The question addressed here is which of 13 crystals of space group P3m1 has a transverse speed of sound of 4.4 km/s, within 0.1 km/s. The transverse speed of sound is calculated with PET-OMAD-S in UPET 0.3.1 for one candidate at a time. For each of the candidates, the volume per atom is known from previous calculations, as summarised in the table that follows.

```
candidate   volume per atom (Å³)
Al2GaSb3                    28.9
Hg2TeS                      29.9
ZrSiC2                      13.2
LuYGaN3                     12.1
B3Sb2As                     16.4
Al2GaAs3                    22.9
Cd2HgTe3                    34.4
Al2GaP3                     20.3
Ga3InB2As6                  20.4
Hg3Te2S                     31.4
Zn3Hg3Se5S                  24.9
In4B2Sb3P3                  24.1
ZrMoN2                      10.9
```

Previous results for crystals of space group P3m1 suggest an opposing trend: where the volume per atom is larger, the transverse speed of sound is mostly lower, and the search draws on this.

The search begins with Hg2TeS, whose transverse speed of sound comes out as 1.0 km/s.

Because the value is below the target, ZrMoN2 is tried next, since its volume per atom of 10.9 Å³ is smaller. It returns 4.3 km/s.

This crystal thus meets the target of 4.4 km/s, which concludes the search.